### Selection from crystals of two elements on the basis of elastic constant C44

This memo sets out a search among 14 crystals of two elements for an elastic constant C44 of 64.5 GPa within 5.0 GPa, calculating one candidate at a time with revPBE in SIESTA 5.4.2. Values of mean nearest-neighbour distance from earlier calculations are available for all candidates and are given here.

```
candidate           mean nearest-neighbour distance (Å)
SiGe3 (P-4m2)                                     2.485
Ge3C (P-4m2)                                      2.221
AlNi (CsCl type)                                  2.520
TiRu (CsCl type)                                  2.685
GaAs (zinc blende)                                2.531
SiC (P6_3mc)                                      1.905
YZn (CsCl type)                                   3.110
HgS (rock salt)                                   2.778
InAs (zinc blende)                                2.715
CdPd (WC type)                                    2.857
InPt3 (Cu3Au type)                                2.884
FeMo (CsCl type)                                  2.628
TiC (rock salt)                                   2.178
Al2Pt (P4/mmm)                                    2.603
```

For crystals of two elements, previous results indicate that the elastic constant C44 is mostly lower where the mean nearest-neighbour distance is larger. The choice of the next candidate follows this trend.

1. Starting with Ge3C, the elastic constant C44 comes out at 72.2 GPa.
2. Since the value is too high, the search moves to a larger mean nearest-neighbour distance and takes SiGe3 (2.485 Å), which yields 65.0 GPa.

This is the crystal sought, and the search ends after two runs.